The task is to find the share of Mg replaced by Cd at which MgZnSeS (P3m1) has a lattice parameter c of 6.749 Å, within 0.010 Å. Calculations with PBE+D3(BJ)+U in VASP provide the answer. Only the settings 0, 33.3, 66.7 and 100 % are available for runs.

The first run, at 0 %, gives 6.552 Å. Since the first run sits at an end of the available range and falls short of the target, the search continues on the one side that is left. The next run uses 33.3 % and gives 6.626 Å.

From a linear estimate, the target lies at about 89 %. You run the nearest setting, 100 %, which gives 6.753 Å. The value is within the tolerance, and the search ends after three runs.